## Tuning the work function of ZrHfC (Pmn2_1) through the thickness of a film with (100) faces

The aim of this part of the work was to locate the thickness of a film with (100) faces for which the work function of ZrHfC (Pmn2_1) equals 3.21 eV within a tolerance of 0.01 eV. The calculations were carried out with PBEsol in CP2K 2026.2. The crystal structures used in these calculations had been relaxed beforehand with LDA. Since runs are possible only at 5, 6.6, 8.3 and 10 Å, the answer is restricted to these values.

The search started from 8.3 Å, which gives a value of 3.19 eV. The result lies below the target. Because one run alone does not indicate the direction of change, we carried out a second calculation at 5 Å, which yields 3.37 eV. The target therefore lies between the results at 5 Å and 8.3 Å, so the next calculation was made at 6.6 Å, between the two. It gives 3.21 eV. This value lies within the tolerance, so the search was complete after three runs.